Aim: the biaxial strain in the (001) plane that brings the minimum direct gap of CdPb3S4 (Pmmm) to 0.48 eV, within 0.01 eV. Method: r2SCAN in VASP 6.6.1. My calculations are restricted to the settings -1, 0, +1 and +2 %, so I cannot evaluate any value in between.

Run 1 is at 0 %. It gives 0.51 eV. The value is too high, but I do not yet know the direction. At +1 %, I obtain 0.55 eV. I estimate the target at about -0.8 % with a straight line through the previous two runs. Running at -1 %, the nearest setting, I obtain 0.48 eV. That meets the target of 0.48 eV within the tolerance, and the search ends after three runs.